Matching a wanted elastic constant C33 within a set of crystals of space group R3m

We looked for a crystal with an elastic constant C33 of 81.0 GPa, within 10.0 GPa, among 11 crystals of space group R3m. Each candidate was calculated in turn with PET-OMat-S in UPET. The table below lists the volume per atom of the candidates, taken from earlier calculations.

| candidate | volume per atom (Å³) |
|---|---|
| GeTe | 28.339 |
| MgZnIN | 17.495 |
| Al4AsP2N | 18.741 |
| Al2B3Sb5 | 22.742 |
| Ga7Sb2As2P3 | 24.182 |
| ZrTaSiC | 15.142 |
| CdSnAsP | 28.131 |
| GaBAsN | 13.143 |
| Al5AsP4 | 21.389 |
| ZrVWC2 | 12.291 |
| AgAuI2 | 35.490 |

Among crystals of space group R3m, a larger volume per atom had mostly gone with a lower elastic constant C33 in earlier results. The choice of candidates followed this trend.

The first crystal calculated was Al2B3Sb5. Its elastic constant C33 came out at 155.2 GPa.

As the value was above the target, GeTe was calculated next, having a larger volume per atom, 28.339 Å³. It gave 29.8 GPa.

A linear estimate from the last two results placed the target near a volume per atom of 26.054 Å³. The closest remaining candidate was Ga7Sb2As2P3, with 24.182 Å³, which gave 123.8 GPa.

A straight line through the last two results put the target at a volume per atom of about 26.075 Å³. Of the candidates left, CdSnAsP came nearest, at 28.131 Å³, and it gave 79.1 GPa.

This result met the target of 81.0 GPa within the tolerance, so the crystal sought had been identified after four runs.